This search seeks the pressure at which the volume per atom of TiH2 (I4/mmm) equals 6.943 Å³ within 0.020 Å³, computed with PBE in VASP 6.6.1. Calculations are available only at 0, 2.5, 5 and 7.5 GPa.

A first calculation at 7.5 GPa yields 6.839 Å³. The result so far is too low. Given that pressure lowers the volume per atom, 2.5 GPa is run next and yields 7.059 Å³. A linear estimate from the last two runs points to about 5.1 GPa. We run the nearest setting, 5 GPa, and obtain 6.945 Å³. This satisfies the tolerance, and the search is complete after three runs.